**Finding the biaxial strain in the (001) plane that gives Ni5Au2 (C2/m) a wanted density**

The task: find the biaxial strain in the (001) plane at which Ni5Au2 (C2/m) has a density of 13.014 g/cm³, to within 0.010 g/cm³. Each run is an EAM calculation in LAMMPS 22 Jul 2025. Only the settings -3, -2, -1 and 0 % are available for runs.

At -2 %, the first result is 13.095 g/cm³. Because stretching a crystal usually lowers its density, a value that is too high points to 0 %. That run gives 12.924 g/cm³.

A linear estimate from the last two runs points to about -1.1 %, so we run at -1 %, the closest setting, and get 13.013 g/cm³. That is close enough to the target of 13.014 g/cm³, and we are done after three runs.